Locating a desired value of band gap among crystals that contain magnesium

Among 11 crystals that contain magnesium, a crystal with a band gap of 0.805 eV, within 0.060 eV, was sought by calculating the band gap of one candidate after another with PBE in SIESTA. For each candidate, the volume per atom had already been calculated. These values are as follows.

| candidate | structure | volume per atom (Å³) |
|---|---|---|
| MgAu3 | Cu3Au type | 18.0 |
| Mg2ZrSnO6 | P4/mmm | 13.6 |
| MgZn3S4 | Pm-3m | 17.1 |
| MgAuSn | P6_3mc | 23.2 |
| Mg3AsP | Cmme | 23.3 |
| MgGaAgPt | F-43m | 16.7 |
| MgZn | C2/m | 18.1 |
| MgZnRh4O8 | F-43m | 11.5 |
| Mg2Zn3O5 | Imm2 | 12.4 |
| MgGa2SiO6 | P-6m2 | 10.5 |
| MgGa2O4 | spinel | 11.0 |

Among crystals that contain magnesium, a larger volume per atom has in earlier results mostly gone with a smaller band gap, which served as a guide in choosing the next candidate.

1. The search begins with MgGaAgPt, which gives 0.000 eV.
2. This is too low, so a crystal with a smaller volume per atom is taken next: Mg2Zn3O5, with a volume per atom of 12.4 Å³. It gives 1.517 eV.
3. A straight line through the last two results puts the target at a volume per atom of about 14.4 Å³. Of the remaining candidates, Mg2ZrSnO6 comes closest with 13.6 Å³, and it gives 0.796 eV.

Its result meets the target of 0.805 eV within the tolerance, which identifies it as the crystal sought.